### Finding the biaxial strain in the (110) plane that gives YN (rock salt) a target density

We ask at which biaxial strain in the (110) plane the density of YN (rock salt) reaches 5.96 g/cm³, within 0.01 g/cm³. We answer this with MACE-MPA-0+D3(BJ) calculations in MACE 0.3.16. Calculations are available only at -1.6, -0.8, 0, +0.8 and +1.6 %.

Our first run uses +1.6 % and returns 5.74 g/cm³. The result to date is too low. The next step follows from the fact that stretching a crystal usually lowers its density. Setting +0.8 % gives 5.82 g/cm³. A linear estimate places the target near -0.60 %. The closest available setting is -0.8 %. The run gives 5.96 g/cm³. The target, 5.96 g/cm³, is thus met within the tolerance. In total the search took three runs.